## Searching crystals of four elements for a target density

Which of 12 crystals of four elements has a density of 6.38 g/cm³, within 0.20 g/cm³? The density is calculated with r2SCAN in VASP 6.6.1, one candidate at a time. Known for all candidates is the mean atomic mass, listed here:

```
candidate	structure	mean atomic mass (u)
Zr6FeTeS	P-6	85
Mg2Zn2CdO5	Imm2	37
CdHgTeS	Pmm2	118
AlGaInN3	I4mm	42
LiGa2CuSe4	I-4	66
HfPt2SnS8	C2/m	79
Zr2HfPb3O9	Cmmm	75
CuPdSnBi	P3m1	124
LaSc3Al4O12	Im-3m	29
ZrTiW2Si4	Pmm2	77
Na4P3C4N	Pmm2	21
Ba2InBiO6	Fm-3m	69
```

Within crystals of four elements, mean atomic mass and density mostly rise together in earlier results, with a higher mean atomic mass giving a higher density. This guides which candidate comes next.

First up is Zr6FeTeS, with a result of 7.14 g/cm³.

Since the value is too high, ZrTiW2Si4 follows, with its lower mean atomic mass of 77 u. The result is 8.24 g/cm³.

The result for ZrTiW2Si4 moved away from the target, against the rule of thumb, so mean atomic mass is not all that counts. The search goes on. Since the value is too high, AlGaInN3 follows, with its lower mean atomic mass of 42 u. The result is 6.44 g/cm³.

It is therefore the crystal that was sought, and no further candidates need checking.